### The pressure needed for a chosen volume per atom in W2SeS3 (P3m1)

For W2SeS3 (P3m1), which pressure brings the volume per atom to 17.75 Å³, within 0.09 Å³? We calculate it with PBE+D3(BJ), using VASP. The settings we can actually compute are 0, 1.5, 3 and 4.5 GPa, and no others.

We start at 0 GPa and get 17.99 Å³. So far the result is too high. The physics helps here: pressure lowers the volume per atom. Following that, we run 1.5 GPa and obtain 17.54 Å³. So the search ends without a match. 0 GPa and 1.5 GPa are adjacent settings that bracket 17.75 Å³, but neither is close enough. Of the two, 1.5 GPa is closer, giving 17.54 Å³. A linear estimate puts the crossing at about 0.8 GPa.